Aim of this series: the biaxial strain in the (100) plane giving SiO2 (rutile) a mean nearest-neighbour distance of 1.7704 Å within 0.0010 Å, found from runs with r2SCAN in the unnamed plane-wave code. Only the settings -1, -0.5, 0, +0.5 and +1 % were available for runs.

The series began at 0 %, with a result of 1.7600 Å. The value so far was too low. Since stretching a crystal usually moves its atoms apart, the next run used +1 %, on the side this pointed to, and gave 1.7705 Å. That met the target within the tolerance. The search was closed after two runs.